## Candidates from crystals of space group R3m for a given Fermi velocity

Question: which of 11 crystals of space group R3m has a Fermi velocity of 7.99 ×10⁵ m/s, within 0.20 ×10⁵ m/s? The Fermi velocity is calculated for one candidate at a time, with LDA in SIESTA 5.4.2. Relaxation of the structures was done separately, with PBEsol, before the runs listed here. Candidates with their known mean atomic mass:

\begin{tabular}{lr}
\hline
candidate & mean atomic mass (u) \\
\hline
AlGaPN & 35 \\
HfTiCN & 63 \\
ZrHfGeN & 89 \\
PdPtTe2 & 139 \\
HfTaCN & 96 \\
VSiC2 & 26 \\
BaZnGaPt & 117 \\
VAlGe2 & 56 \\
VInGe2 & 78 \\
ZrHfCN & 74 \\
VGaGe2 & 66 \\
\hline
\end{tabular}

Earlier results for crystals of space group R3m show that those with a higher mean atomic mass mostly have a higher Fermi velocity. This guides the choice.

1. The first calculation, for VAlGe2, gives 4.40 ×10⁵ m/s.
2. The result lies below the target. The next candidate therefore has a higher mean atomic mass: PdPtTe2, at 139 u, which gives 7.90 ×10⁵ m/s.

This crystal fits the target, and the search ends after two runs.